This search goes through 12 crystals that contain germanium looking for a maximum zone-centre phonon frequency without LO shift of 524.1 cm⁻¹, within 30.0 cm⁻¹. We run PBEsol in VASP on one candidate at a time. We already have the mean nearest-neighbour distance for all candidates from earlier work, as follows.

| candidate | structure | mean nearest-neighbour distance (Å) |
|---|---|---|
| Ti2VGe6 | C222 | 2.61 |
| LiTlGe | half-Heusler | 2.78 |
| ZrTiGe2O6 | P4mm | 1.95 |
| GeSn3O8 | P2/m | 1.99 |
| Mg2SiGeN4 | P2_1 | 1.85 |
| NbGe2B | P3m1 | 2.29 |
| CaNi2Ge2 | I4/mmm | 2.49 |
| HfSiGeO6 | P2 | 1.70 |
| In2SiGeO7 | Cm | 1.76 |
| GeSe | R3m | 2.67 |
| Ti2CoAuGe2 | Pmn2_1 | 2.47 |
| Zn4GeBr4 | P-43m | 2.63 |

We lean on earlier results for crystals that contain germanium, in which a larger mean nearest-neighbour distance mostly goes together with a lower maximum zone-centre phonon frequency without LO shift. The first candidate is ZrTiGe2O6, and it gives 813.9 cm⁻¹. Too high. Going to a larger mean nearest-neighbour distance, we tried NbGe2B (2.29 Å) and got 534.4 cm⁻¹. That matches the target of 524.1 cm⁻¹, so this crystal is our answer and the search is done.